Finding a crystal with a target defect formation energy among selenium vacancies

The task is to find a defect formation energy of 3.111 eV, within 0.050 eV, among 8 selenium vacancies. Candidates are calculated one at a time using rev-vdW-DF2 in CP2K. Known values of the maximum shift of a host atom, from earlier calculations, are as follows:

```
candidate  crystal structure                                                                                defect  max. shift of a host atom (Å)
ZrPtTeSe3               P3m1                                            Se vacancy (site 2 of 3), cell of 23 atoms                           0.16
HfWSe2S2                P3m1                                           Se vacancy (next to 3 Hf), cell of 23 atoms                           0.48
WMoTe2Se2              P-6m2                                                          Se vacancy, cell of 23 atoms                           0.07
WMoSe4                 P-6m2                                           Se vacancy (next to 3 Mo), cell of 23 atoms                           0.06
In2SeS                   R3m                                                          Se vacancy, cell of 27 atoms                           0.36
WMoSe3S                 P3m1                                            Se vacancy (site 3 of 3), cell of 23 atoms                           0.08
NbMoTeSe3               P3m1  Se vacancy (site 2 of 3), +0.8% biaxial strain in the (0001) plane, cell of 23 atoms                           0.26
Ge2Sb2Se5                  –                           Se vacancy (next to 3 Ge and 3 Sb), sheet, cell of 35 atoms                           0.28
```

In earlier results for selenium vacancies, the maximum shift of a host atom and the defect formation energy mostly moved in opposite directions, with a larger maximum shift of a host atom matching a lower defect formation energy. This informs which candidate comes next.

Starting with the Se vacancy in NbMoTeSe3, we obtain 2.481 eV.

To raise the value, the next candidate has a smaller maximum shift of a host atom. This is the Se vacancy in WMoSe3S at 0.08 Å, giving 3.107 eV.

The Se vacancy in WMoSe3S meets the target with 3.107 eV, after two runs.